Calculations with SevenNet-l3i5 in SevenNet were used to find the strain along [001] under uniaxial stress that brought the density of W3Mo2 (Fmmm) to 15.378 g/cm³, within 0.006 g/cm³. Only the settings -1.5, -0.75, 0, +0.75 and +1.5 % were available for runs.

Run 1 was made at 0 % and gave 15.346 g/cm³. Result too low. Because stretching a crystal usually lowers its density, the search moved to -1.5 %, which returned 15.404 g/cm³. A straight line through the last two runs reached the target at about -0.83 %. The nearest available setting was -0.75 %, which gave 15.375 g/cm³. This result was close enough to the target of 15.378 g/cm³, within the tolerance, and the search was finished.